# Tuning the mean nearest-neighbour distance of ZrNbRu2Si2 (Pm) by biaxial strain in the (010) plane

Using r2SCAN in VASP, we looked for the biaxial strain in the (010) plane at which the mean nearest-neighbour distance of ZrNbRu2Si2 (Pm) comes to 2.5462 Å, allowing a deviation of 0.0007 Å. The available runs are restricted to -1, 0, +1 and +2 %, and intermediate settings were not computed.

The first run, at 0 %, gives 2.5388 Å. It is known that stretching a crystal usually moves its atoms apart. As the value so far is too low, the search turned to +2 %, where the result was 2.5458 Å. This lies within the tolerance around the target of 2.5462 Å, so the search ends after two runs.